To find the biaxial strain in the (001) plane at which the minimum direct gap of MgGa2O4 (spinel) is 2.992 eV, within 0.008 eV, I ran a series of calculations with WC in SIESTA. The crystal structures themselves had been relaxed beforehand with PBE. Bear in mind that the calculations can be set up at -2, -1, 0, +1 and +2 % and at no other settings.

The first run, at -2 %, gave 3.017 eV. With the first run at the very end of the range and its value too high, there was just one direction left to go. -1 % came next and gave 2.997 eV. Since this lies within the tolerance, the search was complete after two runs.